We run tblite with GFN1-xTB at several values of the strain along a shortest lattice vector under uniaxial stress until the minimum direct gap of W2SeS3 (single layer) lies within 0.010 eV of 2.071 eV. The setup permits runs at 0, +1, +2 and +4 %. No intermediate or further settings enter the calculation.

We start at 0 % and obtain 2.141 eV.

With the first setting at the edge of the range and its value too high, the search has only one direction to go. It proceeds to +1 %, which gives 2.072 eV.

This lies within the tolerance, and the search ends after two runs.